### A search for a target band gap of NaCl (rock salt) by adjusting the biaxial strain in the (110) plane

Calculations with HSE06@PBE in GPAW 26.7.0 are used to find the biaxial strain in the (110) plane at which NaCl (rock salt) has a band gap of 6.39 eV, to within 0.01 eV. Before these calculations, the structures were relaxed with a different method, PBEsol. The choice is limited to 0, +0.75, +1.5 and +2.25 %, because runs were possible only at these settings.

Starting at 0 % gives a value of 6.46 eV. With the first run at the limit of the range and its value too high, only the settings on the far side were left to try. +0.75 % came next and gave 6.39 eV. The difference from the target is within the tolerance, and the search was complete after two runs.